# Setting the mean nearest-neighbour distance of PtSe2 (CdI2 type) by means of shear strain between [1-100] and [11-20]

The task is to find the shear strain between [1-100] and [11-20] at which the mean nearest-neighbour distance of PtSe2 (CdI2 type) reaches 2.505 Å, within 0.001 Å. Calculations with r2SCAN+rVV10 in VASP 6.6.1 answer this. Calculations are available only at 0, +1.8, +3.6 and +5.4 %.

The search starts at 0 %. The result is 2.517 Å. The first run used an extreme setting. Its value was too high. Only settings on one side remain. The next run uses +1.8 %. It gives 2.511 Å. The straight line through the last two points gives +3.6 %. The nearest possible setting is +3.6 %. There the value is 2.504 Å. The tolerance is met. The search took three runs in total.

The table below lists all runs described above, in the order in which they were made.

```
strain (%)  mean nearest-neighbour distance (Å)
0                                         2.517
1.8                                       2.511
3.6                                       2.504
```